**Screening crystals of two elements for a target minimum optical phonon frequency**

Which of 12 crystals of two elements has a minimum optical phonon frequency of 137 cm⁻¹, within 4 cm⁻¹? The minimum optical phonon frequency is calculated with PBEsol in the unnamed plane-wave code, one candidate at a time.

Candidates and their volume per atom, known from earlier calculations:

```json
[
  {"candidate": "HfS2 (Pca2_1)", "volume per atom (Å³)": 19.137},
  {"candidate": "GaN (P4_2/mnm)", "volume per atom (Å³)": 11.907},
  {"candidate": "PtRu3 (Cu3Au type)", "volume per atom (Å³)": 13.710},
  {"candidate": "Mg3Sn (P6_3/mmc)", "volume per atom (Å³)": 22.100},
  {"candidate": "AgBi2 (Cmcm)", "volume per atom (Å³)": 27.730},
  {"candidate": "Si7Ge (P3m1)", "volume per atom (Å³)": 20.317},
  {"candidate": "Ir3Si2 (P-3m1)", "volume per atom (Å³)": 14.010},
  {"candidate": "AlIn3 (P4/mmm)", "volume per atom (Å³)": 23.363},
  {"candidate": "SnO2 (C2/m)", "volume per atom (Å³)": 14.115},
  {"candidate": "In2Pd (P4/mmm)", "volume per atom (Å³)": 20.772},
  {"candidate": "MgO (wurtzite)", "volume per atom (Å³)": 11.859},
  {"candidate": "Si7Ge5 (P3m1)", "volume per atom (Å³)": 21.064}
]
```

Guide for crystals of two elements, from earlier results: a larger volume per atom mostly comes with a lower minimum optical phonon frequency. Calculated first, SnO2 has a minimum optical phonon frequency of 84 cm⁻¹. Below the target. A smaller volume per atom is tried with MgO (11.859 Å³), which gives 191 cm⁻¹. A linear estimate gives a volume per atom of about 12.998 Å³. The closest remaining candidate is PtRu3, at 13.710 Å³, with 135 cm⁻¹. The match to 137 cm⁻¹ identifies this crystal as the one sought. Three runs were made in all.